For Zn4SeS3 (P3m1), the strain along [0001] under uniaxial stress is adjusted until the calculated volume per atom lies within 0.020 Å³ of 20.368 Å³. All runs use PET-MAD-S 1.6 in UPET. The set of permitted settings is restricted to -1, 0, +1 and +2 %.

Run 1: at -1 %, result 20.259 Å³.

The setting 0 % is chosen next, since the value so far is too low and stretching a crystal usually gives it more volume. The calculation at 0 % gives 20.361 Å³. The result lies within the tolerance, so the search ends here.